For Ba2Ag2SeC (P-6m2), the pressure that brings the mean nearest-neighbour distance to 2.737 Å within 0.001 Å was sought through calculations with PET-MAD-S 1.6 in UPET 0.3.1. Runs are restricted to the settings 0, 0.5, 1 and 1.5 GPa.

The search was begun at 0 GPa, where 2.750 Å was obtained. Because pressure usually brings the atoms closer together, a value that is too high indicates on which side the next setting should lie. Accordingly, 0.5 GPa was tried, with a result of 2.745 Å. According to a straight line through the two latest results, the target lies at about 1.30 GPa. At 1.5 GPa, the nearest possible setting, 2.737 Å was obtained. The value agrees with the target of 2.737 Å within the tolerance, and the search was therefore stopped after three runs.